Share of Al replaced by B and the density of AlN (wurtzite): locating a target value

Exercise: at which share of Al replaced by B does the density of AlN (wurtzite) reach 3.381 g/cm³, within 0.010 g/cm³? We answer this with calculations using PET-OMat-S in UPET 0.3.1. A calculation is possible at 0, 25, 50, 75 and 100 %, but at no other setting.

At 100 %, the first calculation gives 3.455 g/cm³. The first run used a setting at one end of the range, and its value is too high. Only settings on one side remain. The next run uses 50 %. It gives 3.338 g/cm³. Fit a straight line to the last two points. The target falls at about 68 %. So the next run is at 75 %. It gives 3.382 g/cm³. This value is close enough to the target of 3.381 g/cm³. The search stops here.